Which of 11 crystals of space group P3m1 has an elastic constant C44 of 16.08 GPa, within 2.00 GPa? To answer this, we calculate the elastic constant C44 with PET-MAD-S 1.6 in UPET, one candidate at a time.

The table below lists the mean nearest-neighbour distance of each candidate, taken from earlier calculations.

```
candidate,mean nearest-neighbour distance (Å)
CdHg2Te2Se,2.76
ZnHgSeS,2.46
Si4GeC,2.17
Zn2Cd2HgSe5,2.55
Ti3Mo3C2N4,2.15
LaAlInN3,2.28
InAgAu3,2.76
AlGaIn4As6,2.55
Ga2BP3,2.16
TiNbB,2.23
CaPb2SbP,2.92
```

The choice is guided by earlier results for crystals of space group P3m1. In these, a larger mean nearest-neighbour distance mostly comes with a lower elastic constant C44.

Our first choice is Ga2BP3, and its elastic constant C44 turns out to be 62.64 GPa.

This is above the target. A larger mean nearest-neighbour distance should help. ZnHgSeS has a mean nearest-neighbour distance of 2.46 Å, and its result is 17.01 GPa.

This matches the target within the tolerance, so this crystal is the one we were looking for.